Search among 9 crystals that contain phosphorus for a band gap of 1.664 eV within 0.070 eV, calculating one candidate at a time with r2SCAN in GPAW 26.7.0. Structures were relaxed beforehand with PBE.

Candidates and their known mean atomic mass:

| candidate | structure | mean atomic mass (u) |
|---|---|---|
| Al2GaInP4 | Pm | 45.3 |
| SrCa2BiP | P4/mmm | 81.5 |
| Al2In3P5 | Imm2 | 55.3 |
| AlIn3P4 | P-43m | 61.9 |
| Sr2PH | P4/mmm | 51.8 |
| InP | wurtzite | 72.9 |
| GaCuPCl | R3m | 49.9 |
| AlIn2BiP2 | P3m1 | 87.9 |
| Al3In3As4P2 | C222 | 65.6 |

The choice is guided by earlier results for crystals that contain phosphorus: where the mean atomic mass is higher, the band gap is mostly smaller.

Beginning with InP, the result is 0.923 eV.

The value lies below the target, and a candidate with a lower mean atomic mass is taken: Al2In3P5 (55.3 u), which gives 1.644 eV.

1.644 eV for Al2In3P5 meets the target of 1.664 eV, after two runs.